Search over biaxial strain in the (0001) plane for a target volume per atom of ZnCdAsI (R3m)

This search looks for the biaxial strain in the (0001) plane at which ZnCdAsI (R3m) reaches a volume per atom of 29.240 Å³, within 0.060 Å³. I ran the calculations with PET-OMAD-S in UPET 0.3.1. Calculations can be carried out at -3, -2, -1 and 0 % and at no other setting.

I began with a run at 0 %, which gave 30.397 Å³. At this point the result is too high. I know that stretching a crystal usually gives it more volume, so the next setting to try is -1 %. It gave 30.024 Å³. A straight line through the last two runs reaches the target at about -3.1 %. The nearest available setting is -3 %, which gave 29.243 Å³. The result lies within the tolerance of the target, so no further runs are needed.